For AuSn8Sb (C222), the biaxial strain in the (001) plane is varied until the volume per atom comes to 27.981 Å³, within 0.040 Å³. The calculations use PBE in VASP 6.6.1. Only the settings -1.5, -0.75, 0, +0.75 and +1.5 % are available for runs.

A first calculation at +0.75 % yields 28.525 Å³. The search moves to 0 %, because the value is too high and stretching a crystal usually gives it more volume. At 0 % the result is 28.329 Å³. The last two results, joined by a straight line, reach the target at about -1.33 %. At -1.5 %, the nearest available setting, the result is 27.959 Å³. That meets the target of 27.981 Å³. Search complete.